## The biaxial strain in the (10-10) plane at which AlB4N5 (R3m) reaches a target strain normal to the plane

Runs with GFN1-xTB in tblite 0.8.0 are used to find the biaxial strain in the (10-10) plane at which AlB4N5 (R3m) has a strain normal to the plane of -0.9 %, to within 0.1 %. Calculations are available only at the following settings: -2, -1, +1 and +2 %.

The first setting tried is -1 %, and the value there is 0.4 %. Because a crystal that is stretched in a plane usually gets thinner across it, a value that is too high points the search towards +1 %, where the result is -0.4 %. Drawing a straight line through the last two results gives about +2.2 % for the target. The run is made at +2 %, the nearest available setting, and yields -0.8 %. This is within the tolerance, and the search ends after three runs.